This workflow looks for the biaxial strain in the (001) plane that brings the density of NiPtS2 (Pmmm) to 7.23 g/cm³, allowing a deviation of 0.03 g/cm³, and answers the question with PBE calculations in CP2K. Calculations are limited to a fixed set of settings, namely -3, -1.5, 0, +1.5 and +3 %.

Starting at 0 %, the workflow obtains 7.50 g/cm³.

It is known that stretching a crystal usually lowers its density. With the value so far too high, the workflow continues on the side this indicates and calculates +1.5 %, which yields 7.36 g/cm³.

The linear estimate from the last two runs is about +2.9 %. Taking the nearest available setting, +3 %, the calculation gives 7.23 g/cm³.

Since the result falls inside the tolerance, the search is complete after three runs.